Among 14 films that contain phosphorus, a crystal with an ionisation energy of 5.554 eV, within 0.090 eV, was sought. The ionisation energy was calculated for one candidate at a time with HSE06 in VASP. All crystal structures were relaxed beforehand with r2SCAN. For each candidate, the band gap is available from earlier calculations and is given in the following table.

\begin{tabular}{lrrr}
\hline
candidate & crystal structure & film & band gap (eV) \\
\hline
Al4SbAsP2(11-20) & R3m & 10.1 Å & 1.065 \\
AlIn2SbP2(010) & Imm2 & 6.4 Å & 0.404 \\
ZnIn4P4S(11-20) & R3m & 6.2 Å & 1.342 \\
Al7As5P2(110) & – & 14 Å, P at the surface & 1.510 \\
Al4GaAsP4(11-20) & R3m & 7.8 Å & 2.038 \\
In4CdP4Se(11-20) & R3m & 4.2 Å & 2.507 \\
In5AsP3N(010) & Imm2 & 4.1 Å & 1.240 \\
B3AsP2(11-20) & P3m1 & 8.1 Å & 1.307 \\
AlInP2(100) & Pmn2\_1 & 4.0 Å & 2.862 \\
Al5As3P2(11-20) & R3m & 7.9 Å & 1.938 \\
TaNbP2(010) & Pc & 14.1 Å & 0.218 \\
SrCaPCl(110) & P4/mmm & 6.1 Å & 2.024 \\
CuPN2(110) & I-42d & 9.3 Å & 2.996 \\
In3P2N(11-20) & P3m1 & 5.9 Å & 1.349 \\
\hline
\end{tabular}

Among films that contain phosphorus, a larger band gap has mostly gone with a higher ionisation energy in earlier results, and the selection was made accordingly. Starting with In4CdP4Se(11-20), the ionisation energy comes out as 5.860 eV. This is above the target, so a crystal with a smaller band gap was chosen next: Al4GaAsP4(11-20), whose band gap is 2.038 eV. It gives 6.059 eV. Contrary to the expected trend, the result for Al4GaAsP4(11-20) is further from the target. The band gap is therefore not all that counts. Further candidates were calculated. Since the value exceeds the target, Al7As5P2(110) was taken next because of its smaller band gap of 1.510 eV. The result is 5.818 eV. Connecting the last two results by a straight line gives a band gap of about 0.932 eV for the target. The next candidate, Al4SbAsP2(11-20) (1.065 eV), gives 5.375 eV. A straight line through the last two results puts the target at a band gap of about 1.245 eV. Of the remaining candidates, In5AsP3N(010) (1.240 eV) comes nearest and gives 5.366 eV. In5AsP3N(010) moved the result away from the target. The band gap thus does not fully govern the outcome, and the search was continued. Since the value falls short of the target, In3P2N(11-20) was taken next because of its larger band gap of 1.349 eV. The result is 5.587 eV. In3P2N(11-20) meets the target with 5.587 eV, after six runs.